**Adjusting the band gap of ZrSn2S6 (C2/m) by biaxial strain in the (001) plane**

The question addressed here is which biaxial strain in the (001) plane gives ZrSn2S6 (C2/m) a band gap of 1.741 eV, with a tolerance of 0.002 eV. The answer is obtained from HSE06@PBE calculations in GPAW. All calculations were performed on structures that had been relaxed beforehand with r2SCAN+D3(BJ). The set of admissible settings is restricted to -2.25, -1.5, -0.75 and 0 %.

An initial calculation at 0 % yields 1.588 eV.

At the extreme setting used first, the computed value is too low. The remaining settings lie on a single side, and -1.5 % is taken next. It gives 1.741 eV. The deviation from 1.741 eV is within the tolerance. The search is therefore complete after two runs.